### Matching a target formation energy within crystals that contain titanium

The aim was to identify which of 9 crystals that contain titanium had a formation energy of -0.479 eV/atom within 0.100 eV/atom. Candidates were calculated one after the other with PBE in VASP 6.6.1.

Earlier calculations had provided the mean nearest-neighbour distance for every candidate, as summarised in the following table.

| candidate | structure | mean nearest-neighbour distance (Å) |
|---|---|---|
| Ti2Si | R-3m | 2.4747 |
| NaLiTi4O6 | P-3m1 | 2.1273 |
| TiGeO4 | I4_1md | 1.9180 |
| LaTi2TaO8 | I-4m2 | 1.8962 |
| TiRu2GeO8 | Immm | 1.9331 |
| Sr2TiSnO6 | Pmm2 | 2.1089 |
| Ti2CoNiPd2Si2 | Pm | 2.4459 |
| EuHfTiPbO6 | F-43m | 2.1614 |
| Ti2SiGe | C2/m | 2.6178 |

For crystals that contain titanium, earlier results indicated that the formation energy was mostly higher when the mean nearest-neighbour distance was larger. The choice of candidates followed this trend.

We began with Ti2Si, which gave -0.182 eV/atom. Since the value exceeded the target, the next candidate was chosen with a smaller mean nearest-neighbour distance. The calculation for Ti2CoNiPd2Si2 (2.4459 Å) yielded -0.412 eV/atom. This crystal was accordingly the one sought, and no further candidates were examined after two runs.